# Matching a target maximum zone-centre phonon frequency without LO shift within crystals that contain tungsten

Task: among 11 crystals that contain tungsten, find one with a maximum zone-centre phonon frequency without LO shift of 216.27 cm⁻¹, within 30.00 cm⁻¹. Method: PBEsol. Program: VASP 6.6.1. One candidate per run.

Each candidate's mean atomic mass is already available:

\begin{tabular}{lr}
\hline
candidate & mean atomic mass (u) \\
\hline
HfWO5 (Cm) & 63 \\
LiWO3 (R-3c) & 48 \\
ZrWN (P4/nmm) & 96 \\
Ta2WCN2 (P3m1) & 98 \\
Sr2CaWO6 (Pmmn) & 50 \\
TiWGe (I4mm) & 101 \\
AgW3 (Immm) & 165 \\
WMo2 (I4/mmm) & 125 \\
WMoO6 (Cmm2) & 47 \\
WSe2 (P4\_2/mnm) & 114 \\
AlW2N (P6\_3/mmc) & 102 \\
\hline
\end{tabular}

Earlier data on crystals that contain tungsten: mean atomic mass and maximum zone-centre phonon frequency without LO shift mostly move in opposite directions. So a higher mean atomic mass points to a lower maximum zone-centre phonon frequency without LO shift. This guides the selection.

Start with TiWGe. The run gives 290.41 cm⁻¹.

Above the target. Next candidate: WSe2, with a higher mean atomic mass of 114 u. Result: 294.16 cm⁻¹.

WSe2 moved the value away from the target, against the rule of thumb. The mean atomic mass alone does not decide the result. The search continues. To lower the result, the next crystal has a higher mean atomic mass: WMo2, at 125 u. Its calculation gives 259.42 cm⁻¹.

The result is too high. Next is a crystal with a higher mean atomic mass: AgW3, with 165 u. It gives 219.84 cm⁻¹.

This crystal meets the target. The search is complete.